Search for the share of Ge replaced by Si that brings the Poisson's ratio of ZnGeP2 (P-4m2) to 0.2407, within 0.0006. The values are calculated with r2SCAN in the unnamed plane-wave code. Only the following settings are available: 0, 33.3, 66.7 and 100 %.

Start at 0 %. Result: 0.2330. A value that is too low at an end setting leaves one direction open. The search takes that direction. 33.3 % gives 0.2362. From the last two runs, a straight line puts the target at about 80 %. At 66.7 % the value is 0.2393. The step was in the right direction. It was too small. At 100 % the value is 0.2422. The target of 0.2407 sits between two neighbouring settings, 66.7 % and 100 %. Neither result is within the tolerance. The best available choice is 66.7 %, which gives 0.2393. A linear estimate places the target at about 83 %.